### Matching a target maximum zone-centre phonon frequency without LO shift within crystals that contain oxygen

The aim is to find which of 12 crystals that contain oxygen has a maximum zone-centre phonon frequency without LO shift of 1181.5 cm⁻¹ within 20.0 cm⁻¹. Calculations with SevenNet-0+D3(BJ) in SevenNet 0.13.0 treat the candidates one after the other.

Earlier calculations provide the mean nearest-neighbour distance of each candidate, listed in the following table.

| candidate | structure | mean nearest-neighbour distance (Å) |
|---|---|---|
| ScGa2InO6 | Cm | 1.942 |
| Cs2CdS2O6 | R-3m | 1.909 |
| KScHf2O6 | Amm2 | 2.097 |
| RbCdHCO3 | P-6m2 | 1.694 |
| Sc2GaInO6 | Cm | 2.004 |
| Ba3Zr2HfO9 | P4/mmm | 2.274 |
| Ti2SiGeO8 | Imm2 | 1.844 |
| Y2GaInO6 | P-6m2 | 2.075 |
| KLaZr2O6 | P4/mmm | 2.239 |
| KLiMn3O6 | C2 | 2.017 |
| Sr2ZrSnO6 | Amm2 | 2.196 |
| Si3SnO8 | P3 | 1.646 |

The choice of candidates follows a trend seen in earlier results for crystals that contain oxygen. In these, a larger mean nearest-neighbour distance usually comes with a lower maximum zone-centre phonon frequency without LO shift.

The search begins with ScGa2InO6, which yields 691.1 cm⁻¹.

To bring the value up, we move to Si3SnO8, which has a smaller mean nearest-neighbour distance (1.646 Å). Its result is 1188.7 cm⁻¹.

This crystal is therefore the one we look for, and the search ends.